At which pressure does Sr2HfMnO6 (P4/mmm) have a mean nearest-neighbour distance of 2.072 Å, within 0.003 Å? The calculations below, done with PBEsol in VASP, answer this. We can only run the calculations at 0, 5, 10, 15 and 20 GPa.

The first run, at 0 GPa, gives 2.087 Å. The value so far is too high. Since pressure usually brings the atoms closer together, the next run was 5 GPa, which gave 2.070 Å. That is close enough to 2.072 Å, so no further runs are needed. Interpolated between the runs, the value 2.072 Å falls at about 4.41 GPa.